This section describes a search among 12 crystals of space group I4/mmm for a minimum direct gap of 3.95 eV, allowing 0.10 eV. Candidates are calculated one at a time with HSE06 in the unnamed code. The following table gives the mean nearest-neighbour distance for each candidate. All values come from earlier calculations.

```
candidate   mean nearest-neighbour distance (Å)
Ba2SnO4                                  2.2289
Ca2SiO4                                  1.9405
Bi2SeO2                                  2.5027
Ba3Lu2O6                                 2.2638
Sb2SeO2                                  2.4275
Sr2TiO4                                  2.1029
Ba2HfSe2S2                               2.7558
Ca4Bi2O                                  2.7158
Ba2GeO4                                  2.1452
Zr2N2O                                   2.0339
Cd2SiO4                                  1.9229
SiPb2O4                                  2.0180
```

We know from earlier results that, within crystals of space group I4/mmm, a larger mean nearest-neighbour distance usually comes with a smaller minimum direct gap, and we let this guide the choice.

The first candidate is Ca4Bi2O. Its minimum direct gap is 1.76 eV.

The result lies below the target, and we therefore turn to a crystal with a smaller mean nearest-neighbour distance: Ba2SnO4, whose mean nearest-neighbour distance is 2.2289 Å. It gives 4.81 eV.

If the value changed linearly with the mean nearest-neighbour distance, the target would lie at about 2.3662 Å. Of the candidates still open, Sb2SeO2 (2.4275 Å) is the closest, and it gives 1.58 eV.

From a straight line through the two latest results, the target should be near a mean nearest-neighbour distance of 2.2818 Å. The nearest candidate left is Ba3Lu2O6, at 2.2638 Å, with a result of 3.89 eV.

With this value inside the tolerance, the search is complete after four runs, and this crystal is the one sought.